Which of 11 crystals of space group R-3m has a volume per atom of 12.4 Å³, within 0.6 Å³? We calculate the volume per atom with PBE in VASP, one candidate at a time. Below we list the mean atomic mass of the candidates, known beforehand.

| candidate | mean atomic mass (u) |
|---|---|
| Y2ScInN4 | 49.2 |
| Nd2Co17B3 | 60.1 |
| In | 114.8 |
| Zr4MoN5 | 53.1 |
| Al2Cu3Rh3 | 69.2 |
| Li4InAuSn2 | 72.1 |
| Nb5V2Ni6 | 70.7 |
| Li4InAgSn2 | 61.0 |
| SmFe2Ni | 80.2 |
| V6GaSn4 | 77.3 |
| Sb3As | 110.1 |

The choice follows a trend seen in earlier results for crystals of space group R-3m. Those with a higher mean atomic mass mostly have a larger volume per atom.

We begin the search with Nb5V2Ni6 and obtain 14.0 Å³. That is too high, so we turn to a crystal with a lower mean atomic mass: Al2Cu3Rh3, with 69.2 u. It gives 13.6 Å³. We need a lower value, so we choose Li4InAgSn2, with a lower mean atomic mass of 61.0 u. Its result is 18.6 Å³. Li4InAgSn2 goes the wrong way. The rule of thumb fails here, and other factors besides the mean atomic mass matter. We need a lower value, so we choose Zr4MoN5, with a lower mean atomic mass of 53.1 u. Its result is 11.7 Å³. We need a higher value, so we choose Nd2Co17B3, with a higher mean atomic mass of 60.1 u. Its result is 12.2 Å³. This crystal meets the requirement, and we end the search.